# Search for the share of Se replaced by S that gives AlAgSe2 (I-42d) a target lattice parameter a

The question is at which share of Se replaced by S the lattice parameter a of AlAgSe2 (I-42d) reaches 5.9973 Å, within 0.0100 Å. Calculations with r2SCAN in the unnamed code answer it. Calculations can be performed at 0, 25, 75 and 100 % and at no other setting.

The first setting is 100 %. It yields 5.7302 Å.

Run 1 used the outermost setting. The value was below the target. Settings past this end do not exist. The search therefore continues inward with 75 %. This run gives 5.7979 Å.

The last two results define a straight line. It meets the target near 1 %. The next run is at 0 %, the nearest available setting, and gives 6.0027 Å.

The condition is fulfilled. No further runs are needed.